The goal here is to find the share of In replaced by Al at which In3AsP2 (Cm) has a volume per atom of 24.459 Å³, within 0.200 Å³. We answer this with PBEsol, using GPAW. You may choose only among 0, 33.3, 50, 83.3 and 100 %, since no other settings can be run.

The search begins with a run at 50 %, which gives 23.563 Å³.

This is too low, and a single run does not show which way to go. So a second run is made at 0 %. It gives 26.147 Å³.

A straight line through the last two runs reaches the target at about 33 %. The nearest available setting is 33.3 %, which gives 24.409 Å³.

This meets the tolerance, and the search finishes.